### Finding the strain along [001] under uniaxial stress at which MgSiO3 (C2/c) reaches a target band gap

Here is how I found the strain along [001] under uniaxial stress at which MgSiO3 (C2/c) has a band gap of 6.83 eV, to within 0.01 eV. All runs were done with PBEsol0 in VASP 6.6.1. For the structures, I took the ones previously relaxed with PBE. I should add that I can only run the calculations at -2, -1, 0, +1 and +2 % and at nothing in between.

At -2 %, the first calculation came out at 6.95 eV.
With the first run at the very end of the range and its value too high, there was just one direction left to go. 0 % came next and gave 6.90 eV.
A straight line through the last two runs reaches the target at about +2.8 %, and the nearest setting available is +2 %, which gave 6.83 eV.
Since this lies within the tolerance, the search was complete after three runs.